# Screening scandium vacancies by defect formation energy

Here the task is to find, among 10 scandium vacancies, a crystal with a defect formation energy of 3.67 eV, within 0.30 eV. The defect formation energy is calculated in VASP with PBEsol, candidate by candidate. Earlier calculations give the outward shift of the neighbours of each candidate, as listed below.

\begin{tabular}{lrrr}
\hline
candidate & crystal structure & defect & mean outward shift of neighbours (Å) \\
\hline
ScNiSb & half-Heusler & Sc vacancy, cell of 23 atoms & 0.02 \\
ScAlIn2N4 & C2/m & Sc vacancy, cell of 31 atoms & 0.14 \\
ScZrCu2 & P4/mmm & Sc vacancy, cell of 31 atoms & 0.13 \\
Sc3Al2N5 & R-3m & Sc vacancy (site 1 of 2), cell of 39 atoms & 0.09 \\
Sc3GaInN5 & Cm & Sc vacancy (site 3 of 3), cell of 29 atoms & 0.14 \\
ScZnInO4 & R3m & Sc vacancy, cell of 27 atoms & 0.17 \\
ScHfFe4 & F-43m & Sc vacancy, cell of 23 atoms & -0.04 \\
YSc5N6 & P-3m1 & Sc vacancy (site 2 of 3), cell of 35 atoms & 0.16 \\
Mg2Sc & P6\_3/mmc & Sc vacancy, cell of 23 atoms & -0.02 \\
Sc4AlN5 & C2/m & Sc vacancy (site 1 of 2), cell of 29 atoms & 0.12 \\
\hline
\end{tabular}

Earlier results for scandium vacancies show that those with a larger outward shift of the neighbours mostly have a higher defect formation energy. This relation guides the choice among the candidates.

First, the Sc vacancy in Mg2Sc is calculated. Its defect formation energy comes out as 1.80 eV. The value falls short of the target, so the search moves to a larger outward shift of the neighbours, taking the Sc vacancy in ScNiSb (0.02 Å). Its result is 3.95 eV. With 3.95 eV, the Sc vacancy in ScNiSb meets the target of 3.67 eV. The search took two runs.